Screening crystals of three elements for a specified minimum direct gap

Which of 10 crystals of three elements has a minimum direct gap of 4.193 eV, within 0.070 eV? The minimum direct gap is calculated with WC in SIESTA, one candidate at a time.

Earlier calculations give the formation energy for each candidate, as follows.

\begin{tabular}{lr}
\hline
candidate & formation energy (eV/atom) \\
\hline
Al5Sb4As (R3m) & -0.1881 \\
AlGa2N3 (Cmc2\_1) & -1.0424 \\
K4CdAs2 (R-3m) & -0.4723 \\
NaAgCl2 (R3m) & -1.1417 \\
NaCu3O2 (R-3m) & -0.6068 \\
Li4HN (I4\_1/a) & -0.5266 \\
Cd5SeS4 (Cm) & -0.6351 \\
Rb2Pt3S4 (Fmmm) & -0.8026 \\
SrCdF4 (P4/mmm) & -3.1463 \\
AlIn3P4 (R3m) & -0.2757 \\
\hline
\end{tabular}

The choice is guided by earlier results for crystals of three elements: a higher formation energy usually comes with a smaller minimum direct gap.

The search starts with K4CdAs2, which gives 0.809 eV. The value falls short of the target, so the next candidate has a lower formation energy. SrCdF4, at -3.1463 eV/atom, gives 4.225 eV. The result is within the tolerance. This crystal is the one sought, found after two runs.